The question was which of these 12 crystals of space group R3 reaches a volume per atom of 20.4 Å³, give or take 0.4 Å³. I worked through them one by one with PBEsol in VASP.

I already had the mean atomic mass for all of them:

| candidate | mean atomic mass (u) |
|---|---|
| Cd2GeSnO6 | 51.22 |
| KNaTaNbO6 | 43.19 |
| SnAsPS6 | 46.33 |
| Ba3Al3SiGe2H3 | 55.78 |
| ScAlGaInS6 | 44.88 |
| TiMnNi2O6 | 31.62 |
| Al5BN6 | 19.15 |
| Y2AlInO6 | 41.56 |
| Li2TiTeO6 | 28.53 |
| SrCdSn2O6 | 53.34 |
| SnBiPS6 | 61.22 |
| Al3In3WO12 | 42.17 |

I chose with one rule in mind: for crystals of space group R3, earlier results show the mean atomic mass and the volume per atom mostly rise together, so a higher mean atomic mass points to a larger volume per atom.

I began with TiMnNi2O6 and found a volume per atom of 9.4 Å³. Too low. Next I took SnBiPS6, whose mean atomic mass is higher (61.22 u), and got 21.5 Å³. Joining the last two results with a straight line, I expected the target at a mean atomic mass of roughly 58.53 u. So I took Ba3Al3SiGe2H3 (55.78 u) and got 20.5 Å³. So this is the crystal I was looking for, and I stopped after three runs.